Search among crystals that contain indium for a target Debye temperature

Search over 9 crystals that contain indium for a Debye temperature of 600 K, to within 10 K. Calculations: PBE in Quantum ESPRESSO 7.5, one crystal at a time. The mean atomic mass of each candidate is already known:

| candidate | mean atomic mass (u) |
|---|---|
| ScAl2In3N6 (P31m) | 44 |
| InBi (zinc blende) | 162 |
| GaInP2 (P3m1) | 62 |
| YIn3N4 (Pm-3m) | 61 |
| AlGa2In3N6 (P31m) | 50 |
| GaInCu2O4 (P-3m1) | 47 |
| Al2GaInSb4 (P-4m2) | 91 |
| Al3InN4 (P-43m) | 31 |
| GaInO3 (P6_3/mmc) | 47 |

Past results for crystals that contain indium: where the mean atomic mass is higher, the Debye temperature is mostly lower. Choosing candidates on that basis.

First candidate: Al2GaInSb4, Debye temperature 245 K. Going to a lower mean atomic mass because the value is too low: Al3InN4, mean atomic mass 31 u, result 678 K. Linear estimate from the last two results: target near a mean atomic mass of 42 u. Closest remaining candidate is ScAl2In3N6 (44 u). Result: 485 K. Stopping the search here. Judging by the results and the rule behind the search, the wanted mean atomic mass should lie between 31 u and 44 u, and there is no untried candidate in that range. Closest so far is Al3InN4 at 678 K, against a target of 600 K.